# Which of the point defects in crystals that contain tantalum has the wanted maximum gap near the Fermi level

The task: find, among 13 point defects in crystals that contain tantalum, a crystal whose maximum gap near the Fermi level equals 1.3 eV to within 0.1 eV. PBE calculations in the unnamed plane-wave code handle one candidate at a time. For each candidate, the table gives the change in volume per atom known from earlier calculations.

| candidate | crystal structure | defect | change in volume (%) |
|---|---|---|---|
| TaAlN2O | Cc | Ti-doped, cell of 30 atoms | −0.415 |
| LaYTa2O8 | C2 | Sr-doped, cell of 48 atoms | 1.866 |
| Ta2O5 | Cmmm | 5% N | 0.577 |
| TaNb2N3 | Cm | 16.7% W | −0.366 |
| Sr4TaAlO8 | C2/m | 6.25% N | 0.684 |
| Li2TaNbO6 | R3 | Pb-doped, cell of 40 atoms | 5.548 |
| TaVO5 | P2_1/m | 5% N | 0.075 |
| TaNb2BiO10 | Amm2 | Mo-doped, cell of 28 atoms | 0.818 |
| Na2TaNbO6 | R3 | N-doped, cell of 30 atoms | 0.798 |
| ScTaO4 | C2/c | La-doped, cell of 24 atoms | 5.934 |
| Ba2ScTaO6 | P4/mmm | Cl-doped, cell of 40 atoms | 2.812 |
| TaRuSb | half-Heusler | Ir-doped, cell of 24 atoms | 0.342 |
| YTaO4 | P2/c | Cl-doped, cell of 24 atoms | 9.583 |

Among point defects in crystals that contain tantalum, a larger change in volume per atom mostly goes with a larger maximum gap near the Fermi level, according to earlier results. This guides our choice of candidates.

Ir-doped TaRuSb comes first. Its maximum gap near the Fermi level is 0.6 eV.

The result falls short of the target. Next comes Sr-doped LaYTa2O8, whose change in volume per atom is larger at 1.866 %, and it yields 4.2 eV.

A straight line through the last two results places the target at a change in volume per atom of about 0.638 %. Among the remaining candidates, Sr4TaAlO8 with 6.25% N comes nearest, with 0.684 %, and gives 2.4 eV.

The value lies above the target, so the next candidate has a smaller change in volume per atom: Ta2O5 with 5% N at 0.577 %, giving 1.3 eV.

That matches the target 1.3 eV within the tolerance, and the search stops at this crystal after four runs.